The aim is the biaxial strain in the (010) plane at which the density of Si4Ge6SnPb (Pm) comes to 4.870 g/cm³, within 0.020 g/cm³. The runs use PET-OMat-S in UPET. No setting other than -4.5, -3, -1.5 and 0 % can be run.

At −1.5 %, the first run yields 4.987 g/cm³.

It is known that stretching a crystal usually lowers its density. The value so far is too high, so the search continues with 0 %, which yields 4.876 g/cm³.

That result meets the target of 4.870 g/cm³ within the tolerance. The search stops after two runs.